Which of these 13 crystals of three elements reaches a phonon-limited resistivity at 300 K of 11.79 μΩ cm, within 1.00 μΩ cm? Candidates are calculated singly with PBEsol in the unnamed plane-wave code. Start from Drude plasma energy, known for each candidate from earlier calculations.

```
candidate          Drude plasma energy (eV)
Ti3C2N (P-3m1)                        5.098
MgAlSi (P4/nmm)                       6.978
TiTaAl4 (Amm2)                        4.445
AlCu2Pt (P-3m1)                       6.473
ZrTiN (P4/nmm)                        4.759
TaNb2W (Heusler)                      8.695
TiMoN (Imma)                          3.980
Co2RuMo (P4/mmm)                      5.104
TaNbMo (P3m1)                         7.598
NbAl2Ru3 (P4/mmm)                     4.888
In2CuAg (P-3m1)                       8.381
TaW2Mo (Heusler)                      7.277
GaCuAg (P3m1)                         8.416
```

For crystals of three elements, earlier results show that those with a higher Drude plasma energy mostly have a lower phonon-limited resistivity at 300 K, so the choice follows Drude plasma energy. Calculating TiMoN first yields a phonon-limited resistivity at 300 K of 41.81 μΩ cm. Since the value is too high, TaNbMo follows, its Drude plasma energy being higher at 7.598 eV. It yields 9.69 μΩ cm. Linear estimate from the last two results: a Drude plasma energy of about 7.361 eV. The closest remaining candidate is TaW2Mo, at 7.277 eV. It gives 5.04 μΩ cm. With TaW2Mo, the result departs from the target despite the rule of thumb. Drude plasma energy is therefore not everything, and we proceed. Since the value is too low, AlCu2Pt follows, its Drude plasma energy being lower at 6.473 eV. It yields 6.26 μΩ cm. The result is below the target, so we move to a lower Drude plasma energy and take Co2RuMo, at 5.104 eV. Result: 12.38 μΩ cm. This is the one looked for. It agrees with 11.79 μΩ cm within the tolerance.